To find which of 15 crystals that contain silicon came to a minimum direct gap of 3.79 eV, within 0.20 eV, candidates were calculated singly in GPAW with GLLB-SC. All crystals were taken in structures that had already been relaxed with PBEsol. Each candidate's mean atomic mass had been known before the search and is given here.

```
candidate  structure  mean atomic mass (u)
ZrSiO4          Cmmm                 30.55
SiGe3O8         Immm                 31.16
Hf2SiN4           Cc                 63.01
MgSiAs2        I-42d                 50.56
Si5Ge3          P3m1                 44.79
Si3GeO8         C2/m                 23.74
SiGe5N8         R-3m                 35.95
SiO2        P4_32_12                 20.03
SiGeO4            Pc                 27.45
ZnSiO3          Ibam                 28.29
SiSe2             Cc                 62.01
ZnSiN2          R-3m                 30.37
Hf2TiSiO8      I-4m2                 46.74
HfSi5N8        F-43m                 30.78
Si3P4           P31c                 29.74
```

In earlier results for crystals that contain silicon, those with a higher mean atomic mass tended to have a smaller minimum direct gap. Candidates were chosen with this in mind.

The first candidate was ZnSiN2, whose minimum direct gap came out as 4.45 eV. The result was too high, so a crystal with a higher mean atomic mass was taken next: SiGe3O8, whose mean atomic mass is 31.16 u. It gave 4.34 eV. The value lay above the target, so SiGe5N8, with a higher mean atomic mass (35.95 u), followed. It gave 3.88 eV. This was the crystal sought, and the search ended after three runs.